This brief records a search for the strain along [0001] under uniaxial stress that brings the volume per atom of SrGaSnH (P3m1) to 22.39 Å³, to within 0.04 Å³, using r2SCAN as implemented in GPAW 26.7.0. Calculations are available only at the following settings: 0, +1.5, +3 and +4.5 %.

The first run, at +3 %, gives 22.62 Å³.
At this stage the result is too high. It is known that stretching a crystal usually gives it more volume. The search therefore moves to +1.5 %, where the value is 22.37 Å³.
At +1.5 %, the result of 22.37 Å³ lies within the tolerance, and the search ends after two runs.